I looked for the biaxial strain in the (100) plane at which the in-plane stress of Ba2CrCuF8 (Fmmm) reaches 1.39 GPa, within 0.10 GPa, by calculating it with PET-OMat-S in UPET. Only -1.5, -0.75, +0.75 and +1.5 % can be used as settings.

Starting at -0.75 %, I obtain -0.71 GPa. I found the value to be too low. As more stretching needs more tensile stress, the next setting to try was +1.5 %, and it gave 1.36 GPa. This falls within the tolerance, which ends the search after two runs.